Matching a wanted band gap within crystals that contain antimony: a computational search

We search 13 crystals that contain antimony for one with a band gap of 0.617 eV (to within 0.020 eV), calculating candidates one by one with LDA in PySCF. All structures had been relaxed with rVV10 before these calculations.

We list the known mean atomic mass for each candidate here.

| candidate | structure | mean atomic mass (u) |
|---|---|---|
| GaGe2SbTe5 | P3m1 | 108.30 |
| InGeSb3S7 | P3m1 | 64.76 |
| SnBiSbTe4 | R3m | 137.12 |
| SnSb2Te4 | R-3m | 124.66 |
| GeBiSb3Te7 | P3m1 | 128.34 |
| ScGeSb3S7 | P3m1 | 58.94 |
| YPbSbI2 | P-6m2 | 134.33 |
| GeBi3SbTe7 | P3m1 | 142.88 |
| GeBiSb3S7 | P3m1 | 72.61 |
| GeSb2Te2Se2 | R3m | 104.18 |
| ScGe2SbSe5 | P3m1 | 78.54 |
| Sb2Se3 | Pnma | 96.09 |
| ScGe2SbTe5 | P3m1 | 105.55 |

Among crystals that contain antimony, a higher mean atomic mass has mostly gone with a smaller band gap in earlier results. We use this to pick candidates.

ScGe2SbSe5 comes first, and its band gap is 0.575 eV. The value is too low, and GeBiSb3S7, having a lower mean atomic mass of 72.61 u, is therefore examined. It gives 0.337 eV. For GeBiSb3S7, the value went the wrong way despite its mean atomic mass, which shows that other factors matter too. The search goes on. Since the value falls short, we try ScGeSb3S7, whose mean atomic mass is lower at 58.94 u. It gives 0.621 eV. With this result the crystal meets the target of 0.617 eV, and we stop after three runs.